Finding the strain along [100] under uniaxial stress that gives TaNb3Se8 (P2/m) a wanted volume per atom

We want the volume per atom of TaNb3Se8 (P2/m) to come to 22.181 Å³, within 0.030 Å³, by changing the strain along [100] under uniaxial stress. Calculations with MACE-MPA-0 in MACE 0.3.16 show when it does. Keep in mind that runs can be done at -1.5, -0.75, 0, +0.75 and +1.5 % and nowhere in between.

Start with 0 %: the result is 22.282 Å³. So far the result is too high. We know that stretching a crystal usually gives it more volume, so we move to −0.75 % and get 22.169 Å³. This is within the tolerance, so the search stops here. For exactly 22.181 Å³, interpolation between the runs gives about −0.670 %.